# Search over biaxial strain in the (100) plane for the wanted mean nearest-neighbour distance of Sb2Se3 (Pnma)

The question for Sb2Se3 (Pnma) is at which biaxial strain in the (100) plane its mean nearest-neighbour distance reaches 2.6843 Å, within 0.0007 Å. We are answering it with MACE-MPA-0+D3(BJ) calculations in MACE. For now, the set of settings we can run is limited to 0, +1, +2 and +3 %.

Starting from 0 %, we get 2.6894 Å. A value that is too high from the very end of the range narrows things down to one side. Our next run therefore used +1 %, and it returned 2.6846 Å. We are now within the tolerance of the target, so no further runs are needed. In total the search took two runs.